At which pressure does the lattice parameter c of CsRbSn2Cl6 (P4/mmm) reach 10.6667 Å, within 0.0200 Å? Calculations with PBEsol in VASP 6.6.1 answer this. The possible settings are 0, 1, 2, 3 and 4 GPa, and no others.

Starting at 0 GPa, we obtain 11.0028 Å. 2 GPa is run next, because the value is too high and pressure usually shortens the lattice parameters. It gives 10.7575 Å. From a straight line through the last two runs, the estimate is 2.7 GPa. The run at 3 GPa, nearest to it, gives 10.6581 Å. That is within tolerance, so no further run is needed. The search took three runs.